The search covers 14 crystals that contain hafnium. The goal is a minimum direct gap of 2.9 eV within 0.1 eV, calculated for each candidate in turn with LDA in Quantum ESPRESSO 7.5.

The table below lists the formation energy of each candidate, taken from earlier calculations.

| candidate | formation energy (eV/atom) |
|---|---|
| HfSnO4 (Cmmm) | -2.95 |
| HfSiGeSnO8 (I-4m2) | -2.73 |
| HfTiPb2O6 (Fm-3m) | -2.75 |
| HfTiGe2O6 (Fm-3m) | -2.39 |
| ZrHfNi2Sn2 (R3m) | -0.75 |
| Sr2HfTiO6 (Amm2) | -3.64 |
| HfCdN2 (I4_1/amd) | -1.03 |
| Mg2HfTiO6 (Fm-3m) | -2.89 |
| BaHfS3 (P3m1) | -1.74 |
| Ba2ZrHfO6 (Fm-3m) | -3.72 |
| SrHfO3 (cubic perovskite) | -3.74 |
| HfTiPb2O6 (P4/m) | -2.75 |
| Sr2HfTiO6 (P4/m) | -3.65 |
| Sr2HfTiO6 (I4/m) | -3.67 |

Past results for crystals that contain hafnium guide the search. In these crystals a higher formation energy mostly means a smaller minimum direct gap.

Mg2HfTiO6 comes first, with a minimum direct gap of 1.2 eV. Since the value falls short of the target, SrHfO3 comes next, with a lower formation energy of -3.74 eV/atom. It gives 4.0 eV. Joining the last two results by a straight line, you expect the target at a formation energy of about -3.41 eV/atom. You pick Sr2HfTiO6 (Amm2), at -3.64 eV/atom, and get 2.9 eV. That matches the target of 2.9 eV, and the search ends after three runs.